### Finding a crystal with a given effective electron mass among crystals that contain oxygen

Which crystal has an effective electron mass of 0.85 mₑ, within 0.05 mₑ? There are 10 crystals that contain oxygen to choose from. We calculate the effective electron mass for one at a time, with PBEsol in the unnamed plane-wave code.

From earlier calculations, each candidate has a known band gap. The table gives them.

```json
[
  {"candidate": "Gd2Ti2O7", "structure": "Fd-3m", "band gap (eV)": 2.8},
  {"candidate": "ScGaIn2O6", "structure": "P-6m2", "band gap (eV)": 1.9},
  {"candidate": "ScZrTaO6", "structure": "P4_2nm", "band gap (eV)": 3.3},
  {"candidate": "HfSi3O8", "structure": "P-4m2", "band gap (eV)": 4.8},
  {"candidate": "Ta2ZnCdO7", "structure": "Imma", "band gap (eV)": 1.8},
  {"candidate": "ZrTi2Pb3O9", "structure": "P4mm", "band gap (eV)": 1.6},
  {"candidate": "GaIn3Cd2O8", "structure": "R-3m", "band gap (eV)": 1.0},
  {"candidate": "Zn7CdO8", "structure": "Amm2", "band gap (eV)": 0.4},
  {"candidate": "Na2GeO2", "structure": "P2_12_12_1", "band gap (eV)": 2.6},
  {"candidate": "ZrGeO4", "structure": "P-4m2", "band gap (eV)": 1.1}
]
```

To choose, we look at earlier results for crystals that contain oxygen. There, a larger effective electron mass mostly goes with a larger band gap.

First we calculate Ta2ZnCdO7. This gives 0.30 mₑ.

This is too low. So we pick a crystal with a larger band gap: Gd2Ti2O7, with 2.8 eV. It gives 0.87 mₑ.

This crystal is the one we were looking for.